Which pressure gives Mg2Si (antifluorite) a volume per atom of 19.98 Å³, within 0.07 Å³? Runs with PET-OMAD-S in UPET 0.3.1 settle this. The runs are restricted to 0, 1.5, 3 and 4.5 GPa, and no other settings are available.

At 0 GPa the result is 21.06 Å³.

So far the result is too high, and pressure lowers the volume per atom. This points to 1.5 GPa, where we obtain 20.48 Å³.

A straight line through the last two runs reaches the target at about 2.8 GPa. The nearest available setting is 3 GPa, which gives 20.01 Å³.

This is within the tolerance of the target, so the search ends here.